The aim is to find the pressure at which the minimum direct gap of CO2 (rutile) equals 9.51 eV to within 0.02 eV. Calculations were performed with TASK in VASP. All crystal structures were relaxed beforehand with HSE06+D3. The computed settings are restricted to 0, 0.5, 1, 1.5 and 2 GPa.

Starting at 0 GPa, the calculation gives 9.68 eV.

A value that is too high at the very end of the range leaves only the settings on one side to be tried, and the search accordingly moved to 1 GPa, where the result was 9.50 eV.

This meets the target within the tolerance, so the search terminates.